At which biaxial strain in the (001) plane does the mean nearest-neighbour distance of TbRhSi3 (I4mm) reach 2.5020 Å, within 0.0010 Å? Calculations with PBE in VASP 6.6.1 answer this. The available settings are -1.5, -0.75, 0, +0.75 and +1.5 %, and no others can be run.

At 0 %, the first value is 2.4923 Å.

The current result is too low, and stretching a crystal usually moves its atoms apart. The search therefore continues with +1.5 %, which gives 2.5058 Å.

A straight line through the last two runs reaches the target at about +1.08 %. The nearest available setting is +0.75 %, which gives 2.4989 Å.

The target of 2.5020 Å lies between the results for +0.75 % and +1.5 %, which are neighbouring settings. Neither result is within the tolerance. The closer one is +0.75 %, with 2.4989 Å. A straight line between the two results reaches the target at about +1.09 %.

The following table gives each run in sequence, from first to last.

| strain (%) | mean nearest-neighbour distance (Å) |
|---|---|
| 0 | 2.4923 |
| 1.5 | 2.5058 |
| 0.75 | 2.4989 |